At what biaxial strain in its plane does the band gap of BiSbSe3 (single layer) come to 0.81 eV, give or take 0.02 eV? This search answers the question with HSE03 calculations run in VASP. All calculations start from structures previously relaxed with PBEsol. Runs are available at 0, +1.2, +2.4 and +4.8 % and at no other settings.

At +4.8 %, the starting point, the calculation yields 0.60 eV. With the starting setting at the edge of what is available and its result below the target, the search can only proceed in one direction. It moves to +2.4 %, where the calculation returns 0.80 eV. That is within the tolerance, and the search stops here, after two runs in total.